Tuning the band gap of InAgW2O8 (P2/c) by biaxial strain in the (001) plane

Target: band gap of InAgW2O8 (P2/c) at 2.154 eV ± 0.010 eV. Variable: biaxial strain in the (001) plane. Method r2SCAN, program GPAW 26.7.0. Runs are available only at -2.4, -1.6, -0.8 and 0 %.

At -2.4 %: 2.075 eV. Result of the first run is below the target. That run already sat at the limit of the range, so the search can only move one way. -1.6 % gives 2.151 eV. The result is close enough to 2.154 eV. Search ends.